Share of W replaced by Fe as a means of fixing the volume per atom of W (bcc)

Aim: to find the share of W replaced by Fe at which the volume per atom of W (bcc) reaches 15.6 Å³, within 0.2 Å³. Method: MACE-MPA-0 calculations in MACE. Only the settings 0, 25, 50 and 75 % are available for the calculations.

Run 1, at 50 %, gives 13.4 Å³. Too low. To learn which direction raises it, the next run is at 0 %, which gives 16.0 Å³. Bracket: 0 % to 50 %. Next run at 25 %, within the bracket: 15.0 Å³. At this point the search stops without success. The results for the adjacent settings 0 % and 25 % lie on either side of the target of 15.6 Å³, but neither is within the tolerance. Setting 0 % is the closer, with 16.0 Å³. Drawing a straight line between the two results gives about 10 % for the target.